Longitudinal speed of sound of Si (diamond) as a function of share of Si replaced by Ge

Calculations with Tersoff in LAMMPS were used to find the share of Si replaced by Ge that brings the longitudinal speed of sound of Si (diamond) to 6.2 km/s within 0.2 km/s. Within this data set, the setting takes the values 0, 12.5, 62.5, 87.5 and 100 % only.

The initial calculation at 0 % yields 8.5 km/s. A value that is too high at the very end of the range leaves only the settings on one side to be tried, and the search accordingly moved to 12.5 %, where the result was 7.8 km/s. A straight line through the last two runs reaches the target at about 41 %. The nearest available setting is 62.5 %, which gives 6.1 km/s. With this result inside the tolerance, the search is complete. It required three runs.

The complete set of runs, in the order performed, is given in the following table.

```
share replaced (%),longitudinal speed of sound (km/s)
0,8.5
12.5,7.8
62.5,6.1
```